Which of these 10 crystals that contain niobium has a mean nearest-neighbour distance of 2.2158 Å, within 0.0200 Å? We calculate the mean nearest-neighbour distance one candidate at a time with PET-OMAD-S in UPET 0.3.1.

For guidance we have the mean atomic mass of all candidates, as follows:

| candidate | structure | mean atomic mass (u) |
|---|---|---|
| TiNb7N8 | Pmmm | 50.6 |
| Nb3VN4 | P-6m2 | 48.2 |
| NbW | R-3m | 138.4 |
| TaNbWC3 | I4mm | 82.3 |
| Nb3Ru2N5 | R-3m | 55.1 |
| NbCu | NiAs type | 78.2 |
| Ba2ZrNbO6 | P4/mmm | 55.5 |
| Hf4TiTaNb2Si8 | Cmmm | 84.6 |
| TiNbGe4 | F222 | 71.9 |
| TiNbCN | R3m | 41.7 |

We lean on earlier results for crystals that contain niobium, in which a higher mean atomic mass mostly goes together with a larger mean nearest-neighbour distance. First up is Hf4TiTaNb2Si8, with a mean nearest-neighbour distance of 2.6063 Å. To bring the value down to the target, we chose a crystal with a lower mean atomic mass, namely TiNbCN at 41.7 u. The result is 2.1401 Å. Drawing a straight line through the two latest results, the target should sit at a mean atomic mass of roughly 48.7 u. Among those left, Nb3VN4 is nearest at 48.2 u. Its result is 2.1664 Å. A straight line through the last two results puts the target at a mean atomic mass of about 60.4 u. Of the candidates left, Ba2ZrNbO6 comes closest, with 55.5 u, and it gives 2.2173 Å. This crystal meets the target of 2.2158 Å, which completes the search.